Reaching a target transverse strain in In2TeS (Fmmm) by varying the strain along [001] under uniaxial stress

To find the strain along [001] under uniaxial stress at which In2TeS (Fmmm) has a transverse strain of 0.20 %, within 0.04 %, a series of PET-MAD-S 1.6 calculations was run in UPET 0.3.1. Only the settings -1.6, -0.8, +0.8 and +1.6 % were available for the runs.

We start at +1.6 %, where the calculation yields -0.36 %. At this point the result is too low. It is known that a crystal that is stretched in one direction usually shrinks across it. This points the search toward +0.8 %, where the value is -0.18 %. According to a straight line through the previous two runs, the target lies at about -0.89 %. At -0.8 %, the setting closest to this, the calculation gives 0.18 %. This meets the target of 0.20 % within the tolerance, so the search stops after three runs.